**A search over crystals that contain molybdenum for a target mean nearest-neighbour distance**

Here is the question. Which of these 13 crystals that contain molybdenum has a mean nearest-neighbour distance of 2.72 Å, within 0.04 Å? We calculate the mean nearest-neighbour distance one candidate at a time, with PBEsol in VASP. One thing is known in advance: the mean atomic mass. This table gives it for each candidate.

| candidate | structure | mean atomic mass (u) |
|---|---|---|
| Ti2MoCN2 | P-3m1 | 38.62 |
| BaMo2Se2O11 | Cmc2_1 | 41.45 |
| TaCo4Mo | F-43m | 85.44 |
| TiMo5 | P2/m | 87.94 |
| Ta2WMo2 | C2/m | 147.53 |
| CrWMo2O12 | P4 | 38.73 |
| MgMoH2O5 | P-1 | 22.47 |
| W3MoO12 | Amm2 | 52.47 |
| AgMo | P2_1/m | 101.91 |
| Ti2Mo2CN3 | R3m | 42.71 |
| MoSiGe | Fdd2 | 65.55 |
| NiRu2Mo | P2/m | 89.20 |
| W2MoTeO12 | Pmmm | 48.95 |

Earlier results give us a hint for crystals that contain molybdenum. Those with a higher mean atomic mass mostly have a larger mean nearest-neighbour distance as well. We let this guide the choice.

We calculate BaMo2Se2O11 first and get 1.80 Å.

Below target. We go to AgMo, with its higher mean atomic mass of 101.91 u, and get 2.63 Å.

Too low. We move to Ta2WMo2, whose mean atomic mass is higher at 147.53 u. That gives 2.73 Å.

That result falls inside the tolerance. The search ends here with this crystal, after three runs.